HSE06 calculations in the unnamed plane-wave code are used to identify, among 8 crystals that contain bromine, a crystal whose maximum zone-centre phonon frequency without LO shift equals 607.63 cm⁻¹ within 20.00 cm⁻¹. One candidate is calculated at a time.

The candidates are listed below together with their known mean atomic masses.

```
candidate  structure  mean atomic mass (u)
InP2BrO4      P4/mmm                  40.1
CsSrBr3         Pnma                  92.0
InBi2BrO4     P4/mmm                  84.6
CsBaBr3         Pnma                 102.0
CsPbBr3         Pnma                 116.0
CsSnBr3         Pnma                  98.3
CsGeBr3         Pnma                  89.1
InSb2BrO4     P4/mmm                  62.8
```

For crystals that contain bromine, it is known from earlier results that the maximum zone-centre phonon frequency without LO shift is mostly lower where the mean atomic mass is higher. This relation is applied when candidates are chosen.

The search begins with CsBaBr3, for which a maximum zone-centre phonon frequency without LO shift of 142.99 cm⁻¹ is calculated. A lower mean atomic mass is sought next because the value is too low, and InSb2BrO4, with a mean atomic mass of 62.8 u, gives 581.52 cm⁻¹. Since this result is too low, a crystal with a lower mean atomic mass is selected next: InP2BrO4, with 40.1 u, which gives 641.17 cm⁻¹. The search was concluded without a match. Based on the results obtained and the selection rule applied, the sought crystal is expected to have a mean atomic mass between 40.1 u and 62.8 u, but no untried candidate falls within this interval. The closest result, 581.52 cm⁻¹, was obtained for InSb2BrO4.